Biaxial strain in the (0001) plane and the volume per atom of Al3GaInP5 (R3m)

We seek the biaxial strain in the (0001) plane that brings the volume per atom of Al3GaInP5 (R3m) to 21.9 Å³, within 0.1 Å³, using PET-MAD-S 1.6 calculations in UPET. Given: calculations can be carried out at 0, +1.2, +2.4 and +3.6 % and at no intermediate or further setting.

Run 1 (0 %): 21.5 Å³. The value is too low. Given that stretching a crystal usually gives it more volume, the appropriate next setting is +2.4 %. The run with +2.4 % gives 22.2 Å³. The linear estimate is about +1.4 %, and the nearest setting available is +1.2 %. It gives 21.9 Å³. The result lies within the tolerance around the target 21.9 Å³. The search stops after three runs.